# Finding the biaxial strain in the (100) plane that gives GaAsP2Se6 (P2_1) a chosen minimum direct gap

For GaAsP2Se6 (P2_1), the question is at which biaxial strain in the (100) plane the minimum direct gap reaches 0.432 eV, within 0.008 eV. Calculations with PBE in Quantum ESPRESSO answer it one run at a time. The crystal structures used here had been relaxed beforehand with a different method, PBEsol. It helps to keep in mind that the calculations cover just -2, -1, 0, +1 and +2 %, and nothing beyond these settings.

We begin at 0 %, which gives 0.478 eV. Since the result lies above the target and one run says nothing about the trend, a second run follows at -2 %. The result is 0.410 eV.

A straight line through the last two runs reaches the target at about -1.4 %. The nearest available setting is -1 %, which gives 0.431 eV. That result lies within the tolerance, and the search ends here, after three runs.